**Crystals of space group R3m selected by minimum direct gap**

Among 8 crystals of space group R3m, one with a minimum direct gap of 0.961 eV within 0.080 eV is sought. Candidates are calculated one after another using HSEsol in VASP 6.6.1. A relaxation with PBE preceded these calculations and supplied the crystal structures. The mean atomic mass of each candidate is already known and is listed below.

| candidate | mean atomic mass (u) |
|---|---|
| Al2CS | 25 |
| TiGe2SnO6 | 41 |
| Zn2TeSe | 84 |
| Al5As4P | 47 |
| MgGeN2 | 31 |
| BaTiO3 | 47 |
| GeTe | 100 |
| Cd2TeSe | 108 |

In earlier work on crystals of space group R3m, crystals with a higher mean atomic mass were mostly found to have a smaller minimum direct gap. The search uses this tendency to select candidates. The first candidate is Zn2TeSe, with a minimum direct gap of 1.308 eV. Since the result is too high, GeTe is chosen next for its higher mean atomic mass (100 u). Its calculation yields 1.061 eV. By a linear estimate, the target corresponds to a mean atomic mass of about 106 u. Cd2TeSe, whose mean atomic mass of 108 u is nearest among the remaining candidates, yields 0.860 eV. The search ended without a match. The results so far and the rule that guided the search place the wanted crystal at a mean atomic mass between 100 u and 108 u, but none of the untried candidates lies in that range. The closest result was that of GeTe, at 1.061 eV.